# Selecting crystals that contain antimony by volume per atom

The target is a volume per atom of 27.0 Å³, within 0.7 Å³, among 11 crystals that contain antimony. Each candidate is calculated in turn with PET-OMat-S, using UPET.

Each candidate's mean atomic mass, known beforehand, is given in the following table.

```
candidate,mean atomic mass (u)
Al3BSbP3 (P3m1),38.30
AlGa5Sb4As2 (Cm),84.37
AlIn3SbP3 (Pmm2),73.27
In4Sb3As (P3m1),112.44
CrFeSb2 (P-3m1),87.84
AlGa2InSb4 (Cm),96.04
Mg2SbN3 (Cmc2_1),35.40
GaGeSnSb3Te8 (Pm),117.65
Ga4InSb4As (R3m),95.57
VPb2SbO6 (Pmm2),68.31
AlGaSbAs (Pmm2),73.35
```

For crystals that contain antimony, earlier results show that the volume per atom is mostly larger where the mean atomic mass is higher. This rule guides which candidate comes next.

The search opens with Ga4InSb4As, whose volume per atom comes out as 30.1 Å³.

Too high a value calls for a lower mean atomic mass. The candidate AlGa5Sb4As2, with 84.37 u, is calculated next and gives 27.9 Å³.

A straight line through the last two results puts the target at a mean atomic mass of about 79.79 u. Of the remaining candidates, AlGaSbAs comes nearest (73.35 u) and gives 26.8 Å³.

With this result, the crystal sought has been found, and the search stops after three runs.